The task is to find the strain along [110] under uniaxial stress at which GePbC2 (P-4m2) has a volume per atom of 14.866 Å³, within 0.010 Å³. I use PBEsol calculations in VASP 6.6.1 for it. Keep in mind that the setup allows -2, -1, 0, +1 and +2 % and nothing else.

I start at 0 % and get 14.742 Å³. The value so far is too low. Since stretching a crystal usually gives it more volume, I move to +1 %, which gives 14.803 Å³. Drawing a straight line through the last two results, I expect the target near +2.0 %. I run the nearest available setting, +2 %, and get 14.866 Å³. That is within the tolerance, and the search stops here.